**Screening of crystals of space group Cmmm for a given minimum direct gap**

This search aims to identify, among 11 crystals of space group Cmmm, one whose minimum direct gap equals 0.6 eV within 0.1 eV. The minimum direct gap of each candidate is computed individually with LDA in VASP.

Values of the formation energy from earlier calculations are available for all candidates and are collected below.

```
candidate   formation energy (eV/atom)
HfGeO4                           −2.95
HfSnO4                           −3.00
Mg6ZnCdS8                        −1.35
Sr2CaZr3O9                       −3.61
ZrGeO4                           −2.86
SnTeO4                           −1.58
Sc3InN4                          −1.71
MgZnF4                           −3.16
W3MoO12                          −2.41
ZrSi3O8                          −3.15
TiGeO4                           −2.77
```

For crystals of space group Cmmm, the minimum direct gap is mostly smaller where the formation energy is higher, according to earlier results. This relation informs the selection.

For ZrSi3O8, the first candidate, the result is 2.8 eV.

The result lies above the target. Moving to a higher formation energy, the next candidate is Sc3InN4 (−1.71 eV/atom), which gives 0.6 eV.

The crystal thus meets the target of 0.6 eV, and the search concludes.